We want to find the pressure at which the lattice parameter c of TaNb3O8 (C222) reaches 5.65 Å, within 0.01 Å. We answer this with calculations using r2SCAN in VASP 6.6.1. Only the following settings are possible for the runs: 0, 4, 8 and 16 GPa.

The first run is at 0 GPa. It gives 5.71 Å. The result was too high, so the setting had to change. From physics, pressure usually shortens the lattice parameters. This points to 8 GPa, which gave 5.65 Å. That is close enough to the target of 5.65 Å. The search stops here.